Out of 10 crystals that contain antimony, the goal is one with a mean nearest-neighbour distance of 2.7751 Å, within 0.0200 Å. Candidates are calculated one after another with PBEsol in VASP. For each candidate the mean atomic mass is already available:

```
candidate           mean atomic mass (u)
ZnSiSb2 (I-42d)                    84.25
BaCdSbF (P4/nmm)                   97.62
AgSbS2 (Pmmm)                      73.44
Ga4InSb4P (R3m)                    91.17
CsKCa2Sb2 (Pmmm)                   82.61
Cu2AuSbO4 (P2/m)                   63.73
In4B4Sb5As3 (Pmm2)                 83.51
CdSnBiSb (R3m)                    140.47
Al8Sb3AsP4 (R3m)                   48.75
AlIn2Sb2As (P3m1)                  95.84
```

Looking at earlier results for crystals that contain antimony, the ones with a higher mean atomic mass mostly show a larger mean nearest-neighbour distance, so the mean atomic mass serves as a guide in the choice.

1. For ZnSiSb2, the first one tried, the mean nearest-neighbour distance is 2.5991 Å.
2. That is too low, so the next candidate should have a higher mean atomic mass: BaCdSbF, with 97.62 u. It gives 2.7845 Å.

So this crystal is the one, found after two runs.